Which of 11 tin-doped crystals that contain nitrogen has a maximum gap near the Fermi level of 1.473 eV, within 0.100 eV? The maximum gap near the Fermi level is calculated for one candidate at a time with PBEsol in the unnamed plane-wave code.

For each candidate, the distance to the site's neighbours is known from earlier calculations. The values follow.

| candidate | crystal structure | defect | mean distance to neighbours (Å) |
|---|---|---|---|
| YSc2InN4 | I-4m2 | Sn-doped, −0.75% biaxial strain in the (001) plane, cell of 40 atoms | 2.280 |
| CuPN2 | I-42d | Sn-doped, cell of 40 atoms | 2.009 |
| Sc5GaN6 | C2/m | Sn-doped, cell of 24 atoms | 2.220 |
| AlAsN2O | Cc | Sn-doped, cell of 30 atoms | 2.117 |
| Mg2TaN3 | C2/m | Sn-doped, cell of 36 atoms | 2.184 |
| Y2ScInN4 | C2/m | Sn-doped, cell of 32 atoms | 2.293 |
| Zn2PN3 | Cmc2_1 | Sn-doped, cell of 36 atoms | 2.014 |
| Si2CN4 | Aea2 | Sn-doped, cell of 28 atoms | 1.884 |
| Li2PNO2 | Cmc2_1 | Sn-doped, cell of 36 atoms | 1.973 |
| SiN2 | Pa-3 | Sn-doped, cell of 48 atoms | 2.076 |
| ScAl2InN4 | I-4 | Sn-doped, cell of 32 atoms | 2.134 |

Within tin-doped crystals that contain nitrogen, the maximum gap near the Fermi level is mostly smaller where the distance to the site's neighbours is larger. Earlier results show this trend. It guides which candidate comes next.

Starting with Sn-doped Li2PNO2 gives 4.219 eV.

Too high. Sn-doped Sc5GaN6 is chosen next for its larger distance to the site's neighbours of 2.220 Å. The result is 0.645 eV.

Linear estimate from the last two results: distance to the site's neighbours of about 2.163 Å. Nearest remaining candidate: Sn-doped Mg2TaN3, at 2.184 Å. Result: 1.448 eV.

Sn-doped Mg2TaN3 meets the target with 1.448 eV.